Here the question is which of 12 crystals that contain gallium reaches a formation energy of -0.8932 eV/atom, give or take 0.0700 eV/atom. The formation energy is computed for one candidate at a time, with r2SCAN+D3(BJ)-ATM in the unnamed plane-wave code.

For all candidates, the mean atomic mass is known in advance:

| candidate | mean atomic mass (u) |
|---|---|
| GaInS2 (P-6m2) | 62.2 |
| GaIn3Sb2AsP (Pm) | 95.4 |
| Al2Ga2InN5 (Imm2) | 37.8 |
| GaI3O9 (P6_3) | 45.7 |
| AlGaI6O18 (P3) | 44.1 |
| GaAgSe2 (I-42d) | 83.9 |
| AlGa3P2N2 (P3m1) | 40.8 |
| Ga2O3 (P6_3/mmc) | 37.5 |
| GaIn4P5 (R3m) | 68.4 |
| Ga3Sb2As (P3m1) | 87.9 |
| Y2AlGa2InN6 (P1) | 45.3 |
| LaGaO3 (R-3c) | 51.3 |

The choice is guided by earlier results for crystals that contain gallium, in which a higher mean atomic mass mostly goes with a higher formation energy.

We start with GaI3O9, which gives -0.7385 eV/atom. The value is too high. AlGa3P2N2, whose mean atomic mass is lower at 40.8 u, comes next and gives -0.4053 eV/atom. With AlGa3P2N2, the result moved the wrong way. The rule of thumb is only a rough guide, and the mean atomic mass is not all that matters. We carry on. Since the result is above the target, the next candidate should have a lower mean atomic mass. We choose Ga2O3 (37.5 u), which gives -2.0365 eV/atom. The value is too low. Al2Ga2InN5, whose mean atomic mass is higher at 37.8 u, comes next and gives -0.9174 eV/atom. The result is within the tolerance, so this is the crystal we were looking for.